Which of 10 crystals that contain strontium has a volume per atom of 29.310 Å³, within 0.600 Å³? I calculated the volume per atom with PBE in VASP 6.6.1, one candidate at a time. Here is the mean atomic mass of each candidate, known in advance:

| candidate | structure | mean atomic mass (u) |
|---|---|---|
| KSrNb2O6 | P4/mmm | 40.85 |
| SrCaTi2O6 | Cmcm | 31.94 |
| Sr2CoAg | Pnma | 85.51 |
| SrNi2P3 | P2_1/c | 49.65 |
| Sr3Mn6Si2 | I-42m | 58.97 |
| Ba2Sr2ZrHf3O12 | P-1 | 63.43 |
| SrZrTiPbO6 | Pm | 52.99 |
| Sr2LiCBr | P4/mmm | 54.82 |
| Sr5Ge3H | I4/mcm | 73.00 |
| SrCaNb2O6 | P4mm | 40.95 |

To pick the next candidate, I leaned on a pattern seen in earlier results for crystals that contain strontium: where the mean atomic mass is higher, the volume per atom is mostly larger as well.

I began with SrCaNb2O6 and got 13.296 Å³. Falling short of the target, I turned to a crystal with a higher mean atomic mass, Sr5Ge3H at 73.00 u. It gives 29.232 Å³. The result for Sr5Ge3H is 29.232 Å³, close enough to 29.310 Å³, after two runs in total.